The question is which of 9 crystals of space group Cmmm that contain fluorine has a lattice parameter c within 0.030 Å of 3.254 Å. PBE calculations in Quantum ESPRESSO are done for one candidate at a time.

For all candidates the mean atomic mass is known in advance. The values are:

```
candidate  mean atomic mass (u)
LiNiF4                     23.6
NiCuF4                     33.0
Mg3PbF8                    36.0
VBiN2F2                    54.3
CrCuF4                     31.9
MgZnF4                     27.6
FeCoF4                     31.8
Ca3PbF8                    40.0
Sr3PbF8                    51.8
```

Earlier results for crystals of space group Cmmm that contain fluorine show that those with a higher mean atomic mass mostly have a larger lattice parameter c. This was used to guide the choice.

The first calculation is for LiNiF4 and gives 3.010 Å. The value is below the target, and FeCoF4, with a higher mean atomic mass of 31.8 u, is tried next. It gives 3.233 Å. The search ends here, as this crystal fits the target. In total, two runs were made.